Using PET-OMat-S in UPET, the density of TiO2 (Pbca) is calculated at several values of the biaxial strain in the (001) plane until it comes to 4.20 g/cm³, within 0.01 g/cm³. Possible runs are restricted to the settings -4.5, -3, -1.5 and 0 %.

Starting at 0 %, the value comes out as 4.01 g/cm³.

The value so far is too low. Since stretching a crystal usually lowers its density, the next setting should lie on the side that corrects this, so the next run uses -1.5 %. It gives 4.07 g/cm³.

A linear estimate through the two latest runs points to about -4.7 %. Taking the nearest setting, -4.5 %, we obtain 4.20 g/cm³.

This is within the tolerance, so the search stops here.